**Locating the biaxial strain in the (001) plane at which In4BP5 (Cm) attains a target density**

Calculations with r2SCAN (VASP) are used to find the biaxial strain in the (001) plane that brings the density of In4BP5 (Cm) to 4.519 g/cm³, within 0.010 g/cm³. Calculations are available only at the following settings: -2, -1, 0, +1 and +2 %.

The first setting, -2 %, yields 4.755 g/cm³.

The result so far is too high. Given that stretching a crystal usually lowers its density, 0 % is chosen next and yields 4.638 g/cm³.

From a straight line through the last two runs, the target lies at about +2.0 %. The run at +2 %, the closest available setting, gives 4.526 g/cm³.

The target is met at +2 % with 4.526 g/cm³, after three runs in total.